# Selecting the biaxial strain in the (0001) plane for a given band gap in Al2O3 (R-3c)

For Al2O3 (R-3c), the biaxial strain in the (0001) plane is to be found at which the band gap equals 5.8 eV within 0.1 eV. To this end, a series of calculations is performed in VASP 6.6.1 with PBEsol. Runs were possible at -0.8, 0, +0.8 and +1.6 % only, and the discussion below is confined to these settings.

The first calculation, at 0 %, gives 6.0 eV.

The result is too high. Since one run alone does not indicate the direction in which to proceed, a further calculation follows at −0.8 %, which yields 6.2 eV.

A linear estimate based on the last two runs places the target near +0.80 %. The closest setting that can be used is +0.8 %, and there the result is 5.8 eV.

This lies within the tolerance, and the search therefore ends after three runs.